# K2AuAs (Cmcm): finding the biaxial strain in the (001) plane for a given strain normal to the plane

The strain normal to the plane of K2AuAs (Cmcm) is to be brought to −0.9 %, within 0.2 %, by choosing the biaxial strain in the (001) plane. Each run is a PET-MAD-S 1.6 calculation in UPET 0.3.1. The runs are restricted to -2, -1, +1 and +2 %, and no other settings are available.

The first run, at +2 %, gives −1.9 %. The value so far is too low. Since a crystal that is stretched in a plane usually gets thinner across it, the next setting to try is +1 %, which gives −0.9 %. This falls within the tolerance, which ends the search.